At what pressure does the volume per atom of VSi5C6 (P-4m2) reach 10.34 Å³, to within 0.02 Å³? This is answered with a series of PBE calculations in VASP 6.6.1. No intermediate settings are available, as runs are limited to 0, 2.5, 5, 7.5 and 10 GPa.

The first run, at 0 GPa, gives 10.71 Å³.

At this point the result is too high. It is known that pressure lowers the volume per atom, so the search moves to 5 GPa, obtaining 10.46 Å³.

A straight line through the last two runs reaches the target at about 7.4 GPa. The nearest available setting is 7.5 GPa, which gives 10.35 Å³.

This lies within the tolerance, so the search ends.

Each run discussed in this section appears in the table below, listed in the order in which it was made.

```
pressure (GPa),volume per atom (Å³)
0,10.71
5,10.46
7.5,10.35
```